At what biaxial strain in the (0001) plane does the volume per atom of Li8WO6 (R-3) reach 8.160 Å³ within 0.030 Å³? Runs with PBEsol in VASP settle this. Calculations are available only at -3, -1.5, 0, +1.5 and +3 %, so the answer must be chosen from these settings.

Starting at 0 % gives 8.491 Å³.
Because stretching a crystal usually gives it more volume, a value that is too high calls for a move to −3 %. That setting gives 8.170 Å³.
With this result inside the tolerance, the search stops.